### Finding the pressure for a target band gap in CdTe (zinc blende)

At which pressure does the band gap of CdTe (zinc blende) come to 0.969 eV, within 0.020 eV? This is answered with calculations in VASP, using PBEsol. Runs can be carried out at 0, 1.5, 3 and 6 GPa and at no other settings.

At 1.5 GPa, the first run gives 0.745 eV. The result is below the target. A single run gives no direction. So a second run follows at 6 GPa, and it gives 0.981 eV.

The result falls inside the tolerance. The search is complete. By interpolation, the setting for exactly 0.969 eV is about 5.77 GPa.